The task was to find, among 10 crystals that contain tin, one whose Debye temperature was 268.8 K within 30.0 K. Candidates were calculated one at a time with PBEsol in VASP 6.6.1.

Values of volume per atom for all candidates were already available from earlier calculations:

| candidate | structure | volume per atom (Å³) |
|---|---|---|
| HfSnS4 | Imma | 22.77 |
| GeSnSe4 | I-4 | 28.57 |
| Si5SnN8 | R-3m | 9.10 |
| Mg4ZrSnO8 | P2/m | 11.28 |
| Si4GeSn | I-4m2 | 22.56 |
| CaSnPbCl6 | P312 | 29.22 |
| Si4SnC5 | I-4m2 | 11.37 |
| Si3SnO8 | Cmmm | 8.88 |
| ZnSnTe2 | P4/mmm | 27.01 |
| Ag3Pd3Sn2 | Pmm2 | 16.72 |

The choice was guided by earlier results for crystals that contain tin: a larger volume per atom mostly went with a lower Debye temperature.

The search began with Mg4ZrSnO8, at 620.3 K.

Too high: the next choice was Si4GeSn, whose volume per atom was larger at 22.56 Å³. The result was 428.9 K.

Since the result was too high, we chose ZnSnTe2, with a larger volume per atom of 27.01 Å³. It gave 198.0 K.

Since the result was too low, we chose HfSnS4, with a smaller volume per atom of 22.77 Å³. It gave 260.5 K.

This was the crystal the search had been looking for, found after four runs.